This section traces a search for the strain along [100] under uniaxial stress at which the transverse strain of Al2Ga3InSb6 (Cm) equals -0.243 %, within 0.050 %, based on PET-OMat-S calculations performed in UPET 0.3.1. It should be kept in mind that the calculations were restricted to -1.6, -0.8, +0.8 and +1.6 %.

At -1.6 %, the initial run returns 0.515 %.

The current value is too high, and the physics offers a clear guide here: a crystal that is stretched in one direction usually shrinks across it. Following this, the search turns to +0.8 %, where the value is -0.236 %.

This meets the target: at +0.8 %, the value is -0.236 %, close enough to -0.243 %. The search took two runs.